Which of 12 crystals of space group R-3m that contain nitrogen has a bulk modulus of 223 GPa, within 6 GPa? We calculate the bulk modulus one candidate at a time with PBE in the unnamed code.

From earlier calculations, the mean nearest-neighbour distance of every candidate is already known:

| candidate | mean nearest-neighbour distance (Å) |
|---|---|
| Al3In2N5 | 2.131 |
| ScInN2 | 2.286 |
| RuMoN2 | 2.151 |
| Sc4AlN5 | 2.206 |
| Sc3GaN4 | 2.219 |
| NbMoN2 | 2.189 |
| LaY4N5 | 2.482 |
| Sc2CN | 2.281 |
| GaInN2 | 2.207 |
| Si2Ge3SnN8 | 1.885 |
| Si3Ge3N8 | 1.850 |
| Y2ScGaN4 | 2.302 |

For crystals of space group R-3m that contain nitrogen, earlier results mostly pair a larger mean nearest-neighbour distance with a lower bulk modulus. Candidates are picked with this in mind.

We start with LaY4N5, which gives 150 GPa.

Below target, so we choose a smaller mean nearest-neighbour distance. Sc2CN (2.281 Å) gives 173 GPa.

With the result too low, we turn to Al3In2N5, which has a smaller mean nearest-neighbour distance (2.131 Å). Result: 208 GPa.

Too low. Moving to a smaller mean nearest-neighbour distance, we try Si2Ge3SnN8 (1.885 Å) and get 226 GPa.

Here the search ends, since this is the crystal that was looked for.